**The Fermi velocity of IrSn2 (fluorite) as a function of pressure**

At what pressure is the Fermi velocity of IrSn2 (fluorite) equal to 7.903 ×10⁵ m/s, within 0.010 ×10⁵ m/s? We settle this with PBEsol calculations in GPAW 26.7.0. Only the settings 0, 1, 2 and 3 GPa can actually be computed here.

We start at 0 GPa and get 7.670 ×10⁵ m/s.

We started at the edge of the range and landed too low. From here the search can only go one way, so we try 2 GPa. This gives 7.826 ×10⁵ m/s.

Drawing a straight line through the last two results, we expect the target at about 3.0 GPa. At 3 GPa, the nearest setting we can use, the result is 7.900 ×10⁵ m/s.

This lands close enough to 7.903 ×10⁵ m/s, and we stop.